## Search over pressure for a target lattice parameter a in Li2AgGe (R-3m)

For Li2AgGe (R-3m) we set out to find the pressure at which its lattice parameter a reaches 4.382 Å, within 0.007 Å, by calculation with PET-OMAD-S in UPET. The set of settings we were able to run comprises 0, 1.5, 3 and 6 GPa and nothing else.

The search opened with a run at 0 GPa, which gave 4.399 Å.

The value obtained so far was too high, and since pressure usually shortens the lattice parameters, the search moved to 1.5 GPa, which gave 4.362 Å. With the neighbouring settings 0 GPa and 1.5 GPa bracketing the target of 4.382 Å but neither result within the tolerance, the search concluded without success. Of the two, 0 GPa came nearest, at 4.399 Å. Linear interpolation between them gives an estimate of about 0.7 GPa.